Matching a wanted elastic constant C12 among crystals that contain tellurium

Which of 10 crystals that contain tellurium has an elastic constant C12 of 28 GPa, within 1 GPa? To answer this, the candidates are calculated one at a time with r2SCAN in GPAW 26.7.0. Below, the formation energy of each candidate is given. All values stem from earlier calculations.

<table>
<tr><th>candidate</th><th>structure</th><th>formation energy (eV/atom)</th></tr>
<tr><td>AlCd2AgTe4</td><td>I-42m</td><td>−0.5026</td></tr>
<tr><td>NbAg3Te3Se</td><td>R3m</td><td>−0.3663</td></tr>
<tr><td>HgCdTe2</td><td>P3m1</td><td>−0.3886</td></tr>
<tr><td>Mg2AlCuTe4</td><td>I-42m</td><td>−0.7234</td></tr>
<tr><td>GaAgTe2</td><td>I-42d</td><td>−0.3502</td></tr>
<tr><td>ZnTe</td><td>rock salt</td><td>−0.2299</td></tr>
<tr><td>Ga2TeS2</td><td>I4_1md</td><td>−0.7166</td></tr>
<tr><td>CsKMgTe2</td><td>P-4m2</td><td>−0.8988</td></tr>
<tr><td>NbAu3Te3Se</td><td>R3m</td><td>−0.3409</td></tr>
<tr><td>PdTe2</td><td>Pa-3</td><td>−0.3037</td></tr>
</table>

For crystals that contain tellurium, a higher formation energy mostly goes with a higher elastic constant C12. The search uses this as a guide.

The first calculation is for GaAgTe2. Its elastic constant C12 is 38 GPa. Since this is too high, AlCd2AgTe4 is chosen next. Its formation energy, −0.5026 eV/atom, is lower. It gives 37 GPa. This is too high. So the next candidate should have a lower formation energy. It is Ga2TeS2, with a formation energy of −0.7166 eV/atom. It gives 13 GPa. The search ended without a match. From the results so far and the search rule, the wanted crystal should have a formation energy between −0.7166 eV/atom and −0.5026 eV/atom. None of the untried candidates lies in that range. The closest result was that of AlCd2AgTe4, with 37 GPa.